The aim is to find the share of Nb replaced by Ta that gives NbGaO4 (I-4m2) a lattice parameter a of 3.874 Å, within 0.001 Å. This is worked out with a series of calculations using MACE-MPA-0 in MACE. Runs are possible at 0, 25, 50, 75 and 100 %, and at no other settings.

We start at 0 % and get 3.878 Å. The opening run sat at one end of the range of settings, and its value was too high. With only one direction left to explore, we move to 50 %, which produces 3.869 Å. A straight line through the last two runs reaches the target at about 22 %. The nearest available setting is 25 %, which gives 3.874 Å. That is within the tolerance, so the search ends here after three runs.